Among 16 crystals that contain arsenic, we look for a Fermi velocity of 6.7 ×10⁵ m/s, allowing a tolerance of 0.4 ×10⁵ m/s. The Fermi velocity is computed with WC in GPAW 26.7.0, one candidate at a time.

Earlier calculations provide the mean nearest-neighbour distance for every candidate. These values are collected below.

| candidate | structure | mean nearest-neighbour distance (Å) |
|---|---|---|
| NbAs | rock salt | 2.6101 |
| AlInAs2 | P4/mmm | 2.7326 |
| AlBSbAs | R3m | 2.3129 |
| NbAs | NiAs type | 2.6148 |
| LiAs | P4/mmm | 2.8178 |
| RhPbAsP | P3m1 | 2.4190 |
| YAlAs2 | P4/mmm | 2.7749 |
| GaAlAs2 | P4/mmm | 2.6464 |
| AlAs | rock salt | 2.6303 |
| OsPbAsP | P3m1 | 2.4220 |
| NbAs | wurtzite | 2.5132 |
| SnAs | rock salt | 2.8586 |
| IrPbAsP | P3m1 | 2.4177 |
| ScAlAs2 | P4/mmm | 2.6632 |
| InAs | rock salt | 2.8254 |
| RuPbAsP | P3m1 | 2.4202 |

In crystals that contain arsenic, as earlier results show, those with a larger mean nearest-neighbour distance mostly also have a higher Fermi velocity. The search is directed accordingly.

The first candidate is IrPbAsP, with a Fermi velocity of 5.9 ×10⁵ m/s. Since the result is too low, the next candidate should have a larger mean nearest-neighbour distance. We choose RuPbAsP, with 2.4202 Å, and obtain 5.2 ×10⁵ m/s. The calculation for RuPbAsP does not follow the rule of thumb, since the result moves away from the target. Other factors besides the mean nearest-neighbour distance matter, so we continue. With the result below the target, we continue with NbAs (wurtzite), whose mean nearest-neighbour distance is larger at 2.5132 Å. It gives 2.3 ×10⁵ m/s. The result for NbAs (wurtzite) moved away from the target, against the rule of thumb, so the mean nearest-neighbour distance is not all that counts. The search continues. Since the result is too low, the next candidate should have a larger mean nearest-neighbour distance. We choose AlInAs2, with 2.7326 Å, and obtain 6.8 ×10⁵ m/s. No further crystals need to be examined, since this one meets the target within the tolerance.